Target: a Debye temperature of 458.6 K, within 20.0 K, among 14 crystals of two elements. Candidates are calculated one at a time with PET-OMat-S in UPET. Previously calculated mean nearest-neighbour distances of the candidates are as follows.

```
candidate            mean nearest-neighbour distance (Å)
NbP (rock salt)                                   2.5457
NiAu7 (Fm-3m)                                     2.8915
SrLi2 (cubic Laves)                               3.4339
Co5Ni4 (I4/mmm)                                   2.4614
Co5Os (R32)                                       2.4878
HfC (rock salt)                                   2.3222
Ge3Pb (C2/m)                                      2.5738
Pt7Sb (Fm-3m)                                     2.8425
TaSi2 (Fddd)                                      2.5614
NiPb2 (Pnnm)                                      2.6174
Cu8Ru (I4/mmm)                                    2.5524
Al2Ru (Fddd)                                      2.5927
La4Se3 (R-3m)                                     3.0345
CoCu (WC type)                                    2.4888
```

Among crystals of two elements, a larger mean nearest-neighbour distance mostly goes with a lower Debye temperature, according to earlier results. The search uses this.

Starting with NiAu7, the calculation gives 120.9 K. That is too low. Next comes a crystal with a smaller mean nearest-neighbour distance: HfC, at 2.3222 Å. It gives 517.3 K. Linear estimate: target at mean nearest-neighbour distance ≈ 2.4065 Å. The closest remaining candidate, Co5Ni4 at 2.4614 Å, gives 490.9 K. From a straight line through the last two points, the target corresponds to a mean nearest-neighbour distance of about 2.6317 Å. NiPb2, at 2.6174 Å, comes nearest among those left and yields 149.7 K. By a linear estimate from the last two results, the target lies at about 2.4762 Å in mean nearest-neighbour distance. Next is Co5Os (2.4878 Å): 458.5 K. This crystal is the one sought. Search complete.